We have 13 crystals of space group Cmmm and want one with a formation energy of 0.57 eV/atom, allowing 0.10 eV/atom. Calculations with LAK in VASP 6.6.1 are made for one candidate at a time. Before any calculation, we already know the mean atomic mass of each candidate, as listed below.

| candidate | mean atomic mass (u) |
|---|---|
| TiVSi2 | 38.7 |
| ZrSiO4 | 30.6 |
| YNbO4 | 41.0 |
| GeSnO4 | 42.6 |
| TaW3 | 183.1 |
| W2SiGe | 117.1 |
| TiGeO4 | 30.7 |
| GeSnSe4 | 84.5 |
| TaSi | 104.5 |
| Al4Ni3Ag | 49.0 |
| HfSi | 103.3 |
| Ta3Ga | 153.1 |
| GeSnS4 | 53.3 |

We let earlier results for crystals of space group Cmmm guide the choice. In those, a higher mean atomic mass mostly came with a higher formation energy.

We begin with TaSi, for which the calculation gives -0.16 eV/atom. Since we are below the target, we choose a crystal with a higher mean atomic mass. W2SiGe, at 117.1 u, gives 0.50 eV/atom. That is close enough to the target of 0.57 eV/atom, so this crystal is our answer.